# Tuning the uniaxial stress of Zr2HfNbO8 (Pmm2) by strain along [100] under uniaxial stress

This search concerned the strain along [100] under uniaxial stress needed for Zr2HfNbO8 (Pmm2) to reach a uniaxial stress of -3.9 GPa, within 0.7 GPa. The uniaxial stress was calculated with PBE, using CP2K. Runs could be performed only at -3, -1.5, +1.5 and +3 %.

The first value obtained, at +1.5 %, was 3.4 GPa. The value so far was too high. Since more stretching needs more tensile stress, the next run used -1.5 %, which gave -3.6 GPa. This was within the tolerance, and the search ended there.